Al2O3 (R-3c): steering its band gap with the biaxial strain in the (0001) plane

At which biaxial strain in the (0001) plane does the band gap of Al2O3 (R-3c) reach 6.2 eV, to within 0.1 eV? Calculations with PBEsol in FLEUR answer the question. The atomic positions and cell shapes were taken from PBE relaxations done beforehand. The available runs cover -2, -1, 0, +1 and +2 % and nothing in between.

A first run at 0 % returns 5.8 eV. The result lies below the target, and one run cannot tell whether to raise or lower the setting. A second run at +1 % probes this and gives 5.5 eV. A straight line through the last two runs reaches the target at about −1.3 %. The nearest available setting is −1 %, which gives 6.0 eV. A linear estimate based on the last two runs lands at about −1.8 %, so the next run uses −2 %, the nearest available setting. It gives 6.2 eV. With the target reached within the tolerance, no further runs are needed. In total the search took four runs.